The task is to find the share of In replaced by Al at which InN (zinc blende) has a Young's modulus of 166.4 GPa, within 6.0 GPa. The calculations use PBEsol in the unnamed plane-wave code. Results can be obtained at 25, 50, 75 and 100 % only.

The first run, at 75 %, gives 244.6 GPa. The value is too high. A single run gives no direction, so the next try is at 100 %. The result is 297.4 GPa.

That moved away from the target. So the search turns to the other side, at 25 %, which gives 169.6 GPa. This is within the tolerance of the target. The search ends with three runs in total.